### Adjusting the band gap of MgSiO3 (R-3) by pressure

For MgSiO3 (R-3), the task is to locate the pressure that gives a band gap of 6.203 eV, with a tolerance of 0.030 eV. The runs are done with PBEsol in VASP. Runs exist for 0, 3, 6, 9 and 12 GPa and for no other settings, so the question has to be answered on this grid.

A first calculation at 0 GPa yields 6.020 eV. Since the first run, made at the end of the range, gave a value that was too low, every setting that could raise it lies on the same side. We take 3 GPa next and find 6.196 eV. This result is close enough to the target of 6.203 eV, and the search stops after two runs.